For Ga4SeS3 (P3m1), the biaxial strain in the (0001) plane is sought at which the minimum direct gap equals 3.593 eV, with a tolerance of 0.030 eV. The values are obtained from calculations with PBE0@PBE in GPAW. The crystal structures used in these calculations had previously been relaxed with PBE+D3(BJ). Only the settings -2.4, -1.6, -0.8 and 0 % are accessible to calculation.

An initial calculation at 0 % yields 2.954 eV. Because the initial run employed an extreme setting and its result fell short of the target, the search can continue in one direction only. The setting -0.8 % is taken next and yields 3.165 eV. A linear estimate based on the last two results places the target near -2.42 %. The run is therefore made at -2.4 %, the closest available setting, and yields 3.597 eV. The result is therefore close enough to the target of 3.593 eV, and the search ends after three runs.